This record addresses the following question: at which pressure does the minimum optical phonon frequency of Lu3YNi4Sb4 (P-43m) reach 86.12 cm⁻¹, within 0.60 cm⁻¹? The answer is determined by calculations with MACE-MPA-0 in MACE 0.3.16. The search is restricted to the computed settings, namely 0, 3, 6, 9 and 12 GPa.

The run at 0 GPa, the first of the series, gives 79.52 cm⁻¹. A value that is too low at the outermost setting leaves only one direction open. This was the outcome of the first run, and the search continued with 6 GPa, which gave 85.98 cm⁻¹. The result is close enough to 86.12 cm⁻¹, so no further runs are needed. The search took two runs.